# Search over pressure for a prescribed band gap of KZr2BiO6 (Pmm2)

Target: band gap of KZr2BiO6 (Pmm2) equal to 3.54 eV, tolerance 0.01 eV. Variable: pressure. Method: PBE. Program: GPAW. Runs are available only at the following settings: 0, 2.5, 5 and 10 GPa.

First run: setting 0 GPa, result 3.30 eV. The first run used a setting at one end of the available range and gave a value below the target. Only settings on one side remain. The next run uses 2.5 GPa and gives 3.38 eV. The last step went in the right direction but not far enough. The next run is at 5 GPa, further on, and gives 3.47 eV. Direction correct, step insufficient. Next run at 10 GPa: 3.54 eV. This is within the tolerance, and the search ends.